Our goal was a minimum direct gap of 3.13 eV, within 0.01 eV, for GeS2 (I-42d). The question was which biaxial strain in the (110) plane gave this, and we found out by calculation with r2SCAN in the unnamed code. We could only run calculations at -1.2, 0, +1.2 and +2.4 %, so we limited the search to these settings.

The first run, at 0 %, gave 3.15 eV. The value was above the target, but a single run did not show the direction to move in. We tried +2.4 % next and got 3.08 eV.

Using a linear estimate from the last two runs, we expected the target at about +0.7 %. The run at +1.2 %, the nearest available setting, gave 3.12 eV. Since this was close enough to the target of 3.13 eV, no further runs were needed.

The following table summarizes each run described above, from the first to the last.

| strain (%) | minimum direct gap (eV) |
|---|---|
| 0 | 3.15 |
| 2.4 | 3.08 |
| 1.2 | 3.12 |